Search over biaxial strain in the (111) plane for GaP (zinc blende). Target Poisson's ratio: 0.202 ± 0.003. Method PBEsol, program Quantum ESPRESSO 7.5. The available settings are -1.5, 0, +1.5 and +3 %, and no others can be run.

At 0 % the result is 0.242. Result too high, direction unknown. At -1.5 %: 0.260. A straight line through the last two runs reaches the target near +3.3 %. Nearest available setting +3 % gives 0.202. That meets the target of 0.202 within tolerance. Search closed after three runs.

Below is each run from this entry, listed in the order it was made.

| strain (%) | Poisson's ratio |
|---|---|
| 0 | 0.242 |
| -1.5 | 0.260 |
| 3 | 0.202 |